How to set the biaxial strain in the (100) plane so that SrSnO3 (I4/mcm) reaches a chosen in-plane stress

The question is at which biaxial strain in the (100) plane the in-plane stress of SrSnO3 (I4/mcm) reaches -11.06 GPa, within 1.00 GPa. I answered it with r2SCAN calculations in VASP 6.6.1. The settings available are -3, -1.5, +1.5 and +3 %. No other values can be run.

The run at -1.5 % is the starting point, and it yields -5.08 GPa.

The value so far is too high. Since more stretching needs more tensile stress, the next setting to try is -3 %, and that gives -10.89 GPa. The result is within the tolerance around the target, which ends the search after two runs.